This section locates, by SevenNet-0 calculations in SevenNet, the biaxial strain in the (100) plane for which the volume per atom of TaNbCo6 (P4/mmm) equals 12.022 Å³ within 0.020 Å³. Calculations are available only at -2.4, -1.2, 0, +1.2 and +2.4 %.

Starting at 0 %, we obtain 12.099 Å³. It is known that stretching a crystal usually gives it more volume. As the result was too high, the search moved to -1.2 % and obtained 12.011 Å³. This result lies within the tolerance, which ends the search after two runs.